# Tuning the density of AlRu (CsCl type) through the biaxial strain in the (001) plane

Calculations with MACE-MPA-0 in MACE are used to find the biaxial strain in the (001) plane at which the density of AlRu (CsCl type) comes to 7.53 g/cm³, within 0.03 g/cm³. The available runs cover -2.4, -1.2, 0, +1.2 and +2.4 % and nothing in between.

The search opens at 0 %, where the result is 7.80 g/cm³.
So far the result is too high, and stretching a crystal usually lowers its density. That points the search toward +2.4 %, where the value becomes 7.53 g/cm³.
With the target reached within the tolerance, no further runs are needed. In total the search took two runs.